## Choosing the biaxial strain in the (100) plane that gives Co2NiPd (P2_1/m) a target volume per atom

Using VASP and PBEsol, we search for the biaxial strain in the (100) plane at which Co2NiPd (P2_1/m) reaches a volume per atom of 11.417 Å³ within 0.020 Å³. Calculations are available only at the following settings: -1, 0, +1 and +2 %.

To start, we try 0 %, which gives 11.550 Å³. Recall that stretching a crystal usually gives it more volume. The value so far being too high, the next run takes -1 %, and the result is 11.419 Å³. Here the result meets the target within the tolerance, and the search is complete after two runs.